We look for a crystal among 15 crystals that contain beryllium with a linear thermal expansion coefficient at 300 K of 22.38 ×10⁻⁶/K. A deviation of up to 0.50 ×10⁻⁶/K is accepted. Each candidate is calculated separately with Quantum ESPRESSO at the PBEsol level. Earlier calculations cover the formation energy of each candidate. The values are collected in this table.

```
candidate           formation energy (eV/atom)
Be5Pt (F-43m)                            -0.48
ZnBe2Cu3 (P-3m1)                         -0.07
Be2SeS (P-4m2)                           -0.94
BeTe (zinc blende)                       -0.35
Be2AlRh3 (P-3m1)                         -0.78
Be3CdTe4 (P-43m)                         -0.30
LiBeAs (P4/nmm)                          -0.49
Be5Pd (F-43m)                            -0.33
Be2TeSe (I-42d)                          -0.55
ZnBeS2 (P3m1)                            -0.92
LiBeSb (P4/nmm)                          -0.23
ZnBeS2 (P-4m2)                           -0.94
ZnBeCdTe3 (P3m1)                         -0.31
BeO (P4_2/mnm)                           -2.82
LiBeP (P4/nmm)                           -0.60
```

We pick candidates using earlier results for crystals that contain beryllium. In that group, formation energies and linear thermal expansion coefficients at 300 K mostly rise together. Candidate 1 is LiBeAs. It gives 19.24 ×10⁻⁶/K. The result is below the target. The next candidate should have a higher formation energy. We take LiBeSb, whose formation energy is -0.23 eV/atom, and get 22.67 ×10⁻⁶/K. The result is close enough to the target. So this crystal is the one we wanted.